This record asks which of 12 crystals of four elements has an effective hole mass of 1.6 mₑ, to within 0.1 mₑ. The effective hole mass is calculated for one candidate at a time with r2SCAN in VASP 6.6.1.

Values of minimum direct gap from earlier calculations are listed for every candidate below.

| candidate | minimum direct gap (eV) |
|---|---|
| La2ZrPbO6 (R32) | 2.09 |
| Al2GaIn5Te8 (C2) | 1.01 |
| SrAlSnH (P3m1) | 1.49 |
| Na2SrSnS4 (I-42m) | 3.16 |
| Li2AgSbBr6 (Fm-3m) | 2.20 |
| LuYTa2O8 (P2) | 4.91 |
| HfSi2GeO8 (Pm) | 2.57 |
| Cs2Sn2Br3Cl3 (Pmm2) | 1.14 |
| YAgTeS (Pmm2) | 0.89 |
| Ca2Mg4Bi3As (P3m1) | 1.03 |
| MgZn4SeS4 (R3m) | 2.22 |
| Ag6AsPS8 (Pm) | 1.05 |

For crystals of four elements, earlier results link a larger minimum direct gap to a larger effective hole mass in most cases, so candidates were chosen with this in mind.

The first candidate is Li2AgSbBr6, with an effective hole mass of 0.3 mₑ. The value is below the target, so LuYTa2O8 is chosen for its larger minimum direct gap of 4.91 eV. Its result is 2.0 mₑ. As the result exceeds the target, the next candidate has a smaller minimum direct gap. HfSi2GeO8 (2.57 eV) yields 1.6 mₑ. The search ends with this crystal, whose result is within the tolerance.